Which of 14 crystals of space group R-3c has a minimum direct gap of 6.284 eV, within 0.200 eV? You calculate the minimum direct gap for one candidate at a time with HSE06 in VASP 6.6.1. A separate r2SCAN relaxation fixed the crystal structures before this step.

The table gives the mean atomic mass, already known, for every candidate.

```
candidate  mean atomic mass (u)
ScGaO3                    32.54
LaScO3                    46.37
LuScO3                    53.58
Na2Sb4O11                 41.71
CaCO3                     20.02
InBO3                     34.73
YScO3                     36.37
LaCrO3                    47.78
Ta4Ag2O11                 65.62
KBe2BO3F2                 17.10
LaYO3                     55.16
ScBiO3                    60.39
ScBO3                     20.75
FeBO3                     22.93
```

Past results for crystals of space group R-3c guide the search. In these crystals a higher mean atomic mass mostly means a smaller minimum direct gap.

You start with LuScO3, which gives 4.696 eV. The result lies below the target. You move to a lower mean atomic mass and pick InBO3 (34.73 u), which yields 5.229 eV. Too low, so you choose FeBO3, whose mean atomic mass is lower at 22.93 u. The calculation gives 3.548 eV. Contrary to the rule, FeBO3 moves away from the target. So the mean atomic mass is only part of the picture, and the search goes on. Since the value falls short of the target, KBe2BO3F2 comes next, with a lower mean atomic mass of 17.10 u. It gives 8.187 eV. Joining the last two results by a straight line, you expect the target at a mean atomic mass of about 19.49 u. You pick CaCO3, at 20.02 u, and get 7.283 eV. A straight line through the two latest results reaches the target at a mean atomic mass of about 23.25 u. The best match left is ScBO3 (20.75 u), and it yields 6.315 eV. The value is close enough to 6.284 eV, so this crystal is the answer.